Our task is to find a crystal. It should have a density of states near the Fermi level of 0.407 states/eV per atom, within 0.030 states/eV per atom. The candidates are 13 crystals that contain nitrogen, and we calculate them one by one with LDA in Quantum ESPRESSO 7.5. Keep in mind how the structures were prepared. They were relaxed earlier with PBE+D3(BJ). The table below lists the mean atomic mass of every candidate. These values are already known.

| candidate | structure | mean atomic mass (u) |
|---|---|---|
| Al2B2SbN3 | P3m1 | 29.92 |
| B3SbN4 | Pmm2 | 26.28 |
| AlPN2 | P-6m2 | 21.49 |
| AlInB2N4 | P3m1 | 27.43 |
| TaMoI2N2 | P-6m2 | 93.12 |
| B4AsN3 | Pmm2 | 20.02 |
| InB3PN3 | P3m1 | 27.53 |
| ZnGeN2 | P-6m2 | 41.51 |
| B4SbN3 | Pmm2 | 25.88 |
| AlGaB2N4 | P3m1 | 21.79 |
| ZnSe3N | C2/m | 63.26 |
| TaMoBr2N2 | P-6m2 | 77.45 |
| Al2B2PN3 | P3m1 | 18.57 |

Earlier work on crystals that contain nitrogen gives us a hint. If the mean atomic mass is higher, the density of states near the Fermi level is mostly higher as well. We follow this hint when choosing. We start with AlInB2N4. The calculation gives 0.319 states/eV per atom. The target is higher than this. We move to a crystal with a higher mean atomic mass. That is ZnGeN2, at 41.51 u. The result is 0.388 states/eV per atom. So this crystal matches the target of 0.407 states/eV per atom. We can stop the search now.